Runs at different values of the thickness of a film with (110) faces were performed with PBE+D3(BJ) in Quantum ESPRESSO in order to bring the band gap of RbCl (CsCl type) to 4.311 eV, within 0.007 eV. Structural relaxation was carried out with PBEsol before the calculations reported here. The set of settings for which runs are possible is limited to 8.2, 11, 13.7 and 16.5 Å.

The initial run is performed at 16.5 Å and gives 4.354 eV.

With the first run placed at the extreme setting and its value too high, all remaining candidates lay on one side. Of these, 11 Å was calculated next and yielded 4.312 eV. The result therefore agrees with the target of 4.311 eV within the tolerance, so no further runs were made. In total, two runs were required.